**Which of the films that contain aluminium comes closest to a target electron affinity**

Here the task is to pick, out of 13 films that contain aluminium, one whose electron affinity is 3.632 eV, within 0.080 eV. Each candidate is run separately with PBE0@PBE in GPAW 26.7.0. For the structures themselves, a prior relaxation with PBE was used. From earlier calculations, the band gap of each candidate is already known:

```
candidate           crystal structure                    film  band gap (eV)
Al2Ga3As5(100)                   Imm2                   6.1 Å           1.55
AlGa4P5(100)                     Imm2                   5.8 Å           1.80
Al2SeS(100)                    Pmn2_1                   5.6 Å           1.98
Al8SbAs4P2N(11-20)                  –   8 Å, N at the surface           2.57
Al5Ga5As6P4(11-20)                  –  10 Å, P at the surface           2.10
AlH3(11-20)                      R-3c                  11.2 Å           3.48
Al2AsP(010)                        Cm                  11.9 Å           2.46
AlGaInAs3(010)                   Imm2                   8.3 Å           2.39
Ga3AlAs4(11-20)                  P3m1                   4.1 Å           3.24
Al5GaN6(10-10)                   P31m                   9.4 Å           4.74
Al3Ga2As5(100)                      –  8 Å, As at the surface           2.44
AlPO4(100)                        I-4                   5.1 Å           8.26
AlN(10-10)                   wurtzite                   5.4 Å           4.45
```

To pick the next candidate, it helps that earlier results for films that contain aluminium show the electron affinity mostly falling as the band gap rises: a larger band gap tends to mean a smaller electron affinity.

1. For AlGaInAs3(010), the first candidate, the calculation gives 3.366 eV.
2. Since the result is below the target, I picked AlGa4P5(100), with a smaller band gap of 1.80 eV, and got 4.467 eV.
3. The last two results, joined by a straight line, reach the target at a band gap of about 2.25 eV. So next is Al5Ga5As6P4(11-20), with 2.10 eV, giving 3.916 eV.

Unfortunately the search came up empty. What I have so far, combined with the rule used to pick candidates, says the wanted band gap lies between 2.10 eV and 2.39 eV. None of the untried candidates falls in that range. Closest was AlGaInAs3(010), at 3.366 eV.